The aim is to find the pressure at which TaReTeSe3 (P3m1) has a lattice parameter a of 3.45 Å, to within 0.01 Å. Each trial setting is calculated with PBE+D3(BJ) using VASP 6.6.1. Runs are available at 0, 1.5, 3 and 6 GPa and at no other settings.

A first calculation at 1.5 GPa returns 3.42 Å.

The value obtained so far is too low. Since pressure usually shortens the lattice parameters, the next run uses 0 GPa, which gives 3.45 Å. The result is close enough to the target of 3.45 Å, and no further runs are needed.